**Finding the strain along [001] under uniaxial stress that gives CdO (rock salt) a chosen density**

The question is at which strain along [001] under uniaxial stress the density of CdO (rock salt) reaches 8.346 g/cm³, within 0.004 g/cm³. Calculations with PBEsol in the unnamed plane-wave code answer it. Values can be obtained at -4.5, -3, -1.5 and 0 %, but not in between.

Starting at 0 %, the value is 8.266 g/cm³. The next run uses −1.5 % and gives 8.301 g/cm³. This choice follows from the last result, which was too low, and from the fact that stretching a crystal usually lowers its density.

A straight line through the last two points crosses the target at about −3.4 %. The run at −3 %, the nearest setting, gives 8.329 g/cm³. A straight line through the last two runs reaches the target at about −3.9 %. The nearest setting available is −4.5 %. It gives 8.349 g/cm³. With this, the target is reached. Four runs were needed in total.

The table that follows summarises the runs. Their order is the order of calculation.

| strain (%) | density (g/cm³) |
|---|---|
| 0 | 8.266 |
| −1.5 | 8.301 |
| −3 | 8.329 |
| −4.5 | 8.349 |